# Tuning the volume per atom of Ga3InO6 (Cm) through the share of Ga replaced by Al

At which share of Ga replaced by Al does the volume per atom of Ga3InO6 (Cm) come to 10.88 Å³, within 0.05 Å³? This is determined here by calculations with SevenNet-0, carried out in SevenNet. Runs can be performed at 0, 33.3, 66.7 and 100 %, and at no settings in between.

Starting from 0 %, the first result is 11.89 Å³.

The opening run sat at one end of the available settings, and the value it produced was too high. The remaining candidates all lie on one side, so 33.3 % comes next. Its result is 11.47 Å³.

A linear estimate from the last two results places the target near 80 %, so the next run is at 66.7 %, the closest available setting. It yields 11.31 Å³.

The last step went in the right direction but not far enough, so the next run is at 100 %, further on. It gives 10.87 Å³.

This meets the target of 10.88 Å³ within the tolerance, so the search stops after four runs.